**Point defects in crystals that contain barium: identification of a crystal with a specified maximum gap near the Fermi level**

Among 12 point defects in crystals that contain barium, a crystal with a maximum gap near the Fermi level of 6.6 eV, within 0.1 eV, was sought. The maximum gap near the Fermi level was calculated for one candidate at a time with PBE in Quantum ESPRESSO. The change in volume per atom of each candidate, taken from earlier calculations, is listed below.

```
candidate   crystal structure                      defect  change in volume (%)
Ba2PbO4                I4/mmm                     12.5% F                 3.855
BaCd2P2                 P-3m1  Ge-doped, cell of 30 atoms                 0.773
BaO2                   I4/mmm  Sr-doped, cell of 24 atoms                −1.884
Ba2SrTi3O9                 Pm                     11.1% N                 3.822
BaZrO3       cubic perovskite  Sb-doped, cell of 35 atoms                 0.715
BaClF                  P4/nmm   S-doped, cell of 24 atoms                 0.612
BaIF                   P4/nmm  Te-doped, cell of 24 atoms                 0.253
BaCa2AsP                 P4mm   S-doped, cell of 30 atoms                −0.015
BaCdSbF                P4/nmm                      25% Te                 1.323
BaF2                 fluorite  Sr-doped, cell of 24 atoms                −2.334
BaCaTi2O6                Pmm2  Sr-doped, cell of 40 atoms                −0.963
Ba2ZrTiO6                P4mm   F-doped, cell of 40 atoms                 0.386
```

For point defects in crystals that contain barium, earlier results indicate that the maximum gap near the Fermi level tends to be smaller when the change in volume per atom is larger. This was used to select the next candidate.

The first candidate is Sr-doped BaCaTi2O6, with a maximum gap near the Fermi level of 2.0 eV. This is below the target, so a crystal with a smaller change in volume per atom was chosen next: Sr-doped BaF2, whose change in volume per atom is −2.334 %. It gives 6.5 eV. This crystal meets the criterion, and the search stops here.